### Determination of the biaxial strain in the (001) plane that gives HfSiO4 (I4_1/amd) a prescribed minimum direct gap

For HfSiO4 (I4_1/amd), the biaxial strain in the (001) plane is sought at which the minimum direct gap equals 9.136 eV, within 0.007 eV. Calculations with GLLB-SC, carried out in GPAW 26.7.0, provide the answer. These calculations start from structures that had been relaxed with HSE06. It should be understood that results can be obtained solely at -1, -0.5, 0, +0.5 and +1 %.

At 0 %, the starting point, the result is 9.065 eV. The result lies below the target. To establish which way to move, a second run is made at +1 %, yielding 8.996 eV. On a linear estimate from the preceding two runs, the target should be met near -1.03 %. The next run is at -1 %, the nearest setting available, and gives 9.134 eV. The result is thus close enough to the target, and the search is complete after three runs.

The table below records each run in the sequence in which it was performed.

| strain (%) | minimum direct gap (eV) |
|---|---|
| 0 | 9.065 |
| 1 | 8.996 |
| -1 | 9.134 |